**Share of Ag replaced by Cu needed for a given density in InNi2Ag (P-6m2)**

For InNi2Ag (P-6m2), the aim is to locate the share of Ag replaced by Cu at which the density equals 8.34 g/cm³ within 0.03 g/cm³. The runs below were done with PET-OMat-S in UPET. For this question the available runs cover 0, 33.3, 66.7 and 100 % only.

At 66.7 %, the starting point, the calculation yields 8.06 g/cm³. The result is below what is sought. To learn which way the setting should change, a second calculation is done at 33.3 %, which gives 8.33 g/cm³. The value is close enough to the target of 8.34 g/cm³, which ends the search after two runs.